We wanted to find the pressure at which the lattice parameter a of InSb (P4/mmm) came to 3.047 Å, within 0.001 Å, and answered this with PBEsol calculations in SIESTA 5.4.2. Only 0, 0.5, 1 and 1.5 GPa were open to calculation, so the answer had to be chosen from among these values.

The first run, at 0 GPa, gave 3.077 Å.

At this stage the value was too high. It is known that pressure usually shortens the lattice parameters. The search therefore continued with 1 GPa, and the result was 3.057 Å.

From the last two runs, a linear estimate put the target at about 1.50 GPa. The nearest setting we could use was 1.5 GPa. It gave 3.047 Å.

The result was close enough to 3.047 Å, within the tolerance, and the search stopped here.